The aim is to find the pressure at which the lattice parameter c of Cd (hcp) reaches 5.7216 Å, to within 0.0090 Å. The lattice parameter c is calculated with r2SCAN in VASP. Calculations are available only at the following settings: 0, 1, 2 and 3 GPa.

The first run, at 0 GPa, gives 5.7908 Å. Because pressure usually shortens the lattice parameters, a value that is too high points the search towards 1 GPa, where the result is 5.7241 Å. As this falls within the tolerance, the search is complete.